# Selecting a crystal by maximum gap near the Fermi level among nitrogen-doped crystals

PBEsol calculations in VASP are run one candidate at a time to find which of 10 nitrogen-doped crystals has a maximum gap near the Fermi level of 0.44 eV, within 0.09 eV.

Earlier calculations give the change in volume per atom for each candidate, as listed below.

| candidate | crystal structure | defect | change in volume (%) |
|---|---|---|---|
| HfTi3O8 | Pm | N-doped, cell of 24 atoms | 0.5 |
| PtSnS | P2_13 | N-doped, cell of 24 atoms | -2.4 |
| GeSiC2 | P-4m2 | N-doped, cell of 32 atoms | -0.6 |
| CdS | zinc blende | N-doped, cell of 32 atoms | -2.9 |
| KS | P-62m | N-doped, cell of 36 atoms | -1.5 |
| Ba3ZrSn2O9 | P4/mmm | N-doped, cell of 30 atoms | 0.7 |
| HfSi3O8 | C2 | N-doped, cell of 24 atoms | 1.3 |
| HfTiO4 | Pmn2_1 | N-doped, cell of 24 atoms | 0.5 |
| TiSiC2 | P3m1 | N-doped, −1.5% biaxial strain in the (0001) plane, cell of 32 atoms | -0.5 |
| LiGaO2 | R-3m | N-doped, cell of 28 atoms | 0.9 |

Earlier results for nitrogen-doped crystals show that those with a larger change in volume per atom mostly have a larger maximum gap near the Fermi level, and this guides the choice. The first candidate is N-doped KS, with a maximum gap near the Fermi level of 0.65 eV. Too high. Next comes N-doped PtSnS, whose change in volume per atom is smaller at -2.4 %, and it gives 0.51 eV. With the target of 0.44 eV met within the tolerance, this crystal is the one that was looked for.